## Searching crystals of space group Fm-3m for a wanted formation energy

Which of 11 crystals of space group Fm-3m has a formation energy of −1.8257 eV/atom, within 0.1000 eV/atom? We calculate the formation energy with PBEsol in GPAW, one candidate at a time. Here are the values of mean nearest-neighbour distance for the candidates, known from earlier calculations.

```
candidate  mean nearest-neighbour distance (Å)
Li3Pb                                     2.87
RbK2BiI6                                  3.37
Ba2IrBiO6                                 2.20
K2CuAsCl6                                 2.65
Li3Ag                                     2.77
Ga7Mo                                     2.83
Ba2CaMoO6                                 2.16
KNa2AlF6                                  2.11
KGa3                                      3.03
Cs2SiCl6                                  2.53
HfTiF6                                    2.02
```

When choosing among crystals of space group Fm-3m, it helps that a larger mean nearest-neighbour distance has mostly gone with a higher formation energy in earlier results for such crystals. We let this guide the search.

Our first calculation is for KGa3, with a result of 0.1205 eV/atom. Too high. The next candidate should have a smaller mean nearest-neighbour distance, so we pick Cs2SiCl6, with 2.53 Å, and get −1.6599 eV/atom. That is too high, so next we take a crystal with a smaller mean nearest-neighbour distance: Ba2IrBiO6, whose mean nearest-neighbour distance is 2.20 Å. It gives −1.7761 eV/atom. This is the crystal we were looking for.